For MgO (P6_3/mmc), the question was at which thickness of a film with (10-10) faces its electron affinity would equal 2.165 eV, within 0.004 eV. It was answered with PBEsol calculations run in Quantum ESPRESSO. No runs were possible at settings other than 9.1, 12.1, 15.1 and 18.1 Å.

A first run was made at 12.1 Å, giving 2.192 eV. Since the result was too high and a single run did not show the direction, 18.1 Å was tried next. The value there was 2.148 eV. The target was enclosed by the results at 12.1 Å and 18.1 Å, and 15.1 Å, lying between them, came next. The value there was 2.165 eV. This met the target within the tolerance. In all, three runs were made.

The following table records every run described above, in order of execution.

| thickness (Å) | electron affinity (eV) |
|---|---|
| 12.1 | 2.192 |
| 18.1 | 2.148 |
| 15.1 | 2.165 |